# Setting the mean nearest-neighbour distance of Ti3Co3Si2Ge (P-6) through the biaxial strain in the (0001) plane

For Ti3Co3Si2Ge (P-6), a mean nearest-neighbour distance of 2.373 Å is wanted, within 0.002 Å. The biaxial strain in the (0001) plane that gives it is found from PBEsol calculations in VASP. Runs are possible only at -2, -1, 0, +1 and +2 %.

The first run is made at 0 %. It gives 2.396 Å. -1 % is chosen next. The reason is that the current value is too high and stretching a crystal usually moves its atoms apart. The run at -1 % gives 2.384 Å. From a linear estimate, the target is expected near -1.9 %. So -2 % is used, as the closest setting. The result is 2.373 Å. The target of 2.373 Å is therefore reached within the tolerance. The search stops here.